Question: what biaxial strain in the (0001) plane gives VN (NiAs type) a Fermi velocity of 2.690 ×10⁵ m/s, within 0.020 ×10⁵ m/s? The runs below use LDA as implemented in FLEUR. Before these calculations, all structures were relaxed with r2SCAN. Available settings: -3, -2, -1 and 0 %. Calculations at other settings are not possible.

Run one, at −3 %: 3.141 ×10⁵ m/s. My first run used the setting at one end of the range, and its result came out too high. That leaves only settings on one side, so I ran −2 % next, which gives 2.909 ×10⁵ m/s. Fitting a straight line to the last two runs, I expect the target near −1.1 %. The run at −1 %, the nearest option, gives 2.756 ×10⁵ m/s. Since the last step helped but did not suffice, I go further, to 0 %, and obtain 2.640 ×10⁵ m/s. Outcome: no suitable setting. −1 % and 0 % are neighbouring settings whose results enclose 2.690 ×10⁵ m/s, but each misses the tolerance. Best of the two is 0 % (2.640 ×10⁵ m/s). By linear interpolation the target would be met at about −0.4 %.

For reference, I give the full list of runs in the order in which they were carried out.

```
strain (%)  mean Fermi velocity (×10⁵ m/s)
−3                                   3.141
−2                                   2.909
−1                                   2.756
0                                    2.640
```